Runs with SevenNet-0 in SevenNet are used to find the biaxial strain in the (110) plane at which the minimum optical phonon frequency of LiIn2Ru (Heusler) equals 55.70 cm⁻¹ within 4.00 cm⁻¹. Calculations are available only at the following settings: 0, +1.5, +3 and +4.5 %.

The first run, at 0 %, gives 94.16 cm⁻¹.

Starting at an extreme setting gave a value above the target. The remaining candidates therefore all lie on one side, and +3 % is tried next. The result is 54.46 cm⁻¹.

This lies within the tolerance of the target, so the search ends after two runs.

Between the runs, an interpolation places 55.70 cm⁻¹ at about +2.91 %.